Calculations with PBEsol in the unnamed code are used to find the pressure that brings the product of resistivity and mean free path of WC (WC type) to 24.20 ×10⁻¹⁶ Ω m², within 0.03 ×10⁻¹⁶ Ω m². Calculations are available only at the following settings: 0, 2.5, 5 and 7.5 GPa.

A first run is made at 0 GPa. It gives 24.80 ×10⁻¹⁶ Ω m². Because the first setting lay at the limit of the range and the value came out too high, only one side is left to search. The run at 5 GPa gives 24.39 ×10⁻¹⁶ Ω m². Drawing a straight line through the last two results puts the target near 7.3 GPa. At 7.5 GPa, the nearest setting, the value is 24.22 ×10⁻¹⁶ Ω m². This is within the tolerance, which ends the search after three runs.